Which of the crystals that contain aluminium reaches the wanted shear modulus

We searched 12 crystals that contain aluminium for one with a shear modulus of 18.29 GPa, to within 3.00 GPa. Candidates were calculated one after the other with MACE-MPA-0 in MACE. The following table lists the formation energy of each candidate, taken from earlier calculations.

| candidate | formation energy (eV/atom) |
|---|---|
| AlCuAg (P3m1) | -0.0306 |
| AlNi3 (Cu3Au type) | -0.4262 |
| ZrHfAlN3 (P3m1) | -1.4704 |
| Al4GaSb5 (Cm) | -0.1689 |
| NbAlMo2 (Heusler) | -0.0405 |
| Al2Ir (P-62m) | -0.7781 |
| Hf3Ta2Al3 (P6_3/mcm) | -0.3212 |
| AlRhIr (P3m1) | -0.4710 |
| Al3Ni2Rh (C2/m) | -0.7855 |
| Al4SbAsP2 (R3m) | -0.4301 |
| Al2GaIn3As6 (P-4m2) | -0.3230 |
| Al2CuRu (Cmme) | -0.5223 |

The choice is guided by earlier results for crystals that contain aluminium: those with a higher formation energy mostly have a lower shear modulus.

We started with Al4GaSb5, which gives 25.39 GPa. This is too high, so the next candidate should have a higher formation energy. We chose NbAlMo2, with a formation energy of -0.0405 eV/atom, which gives 17.28 GPa. This crystal therefore meets the requirement, and no further candidates need to be calculated.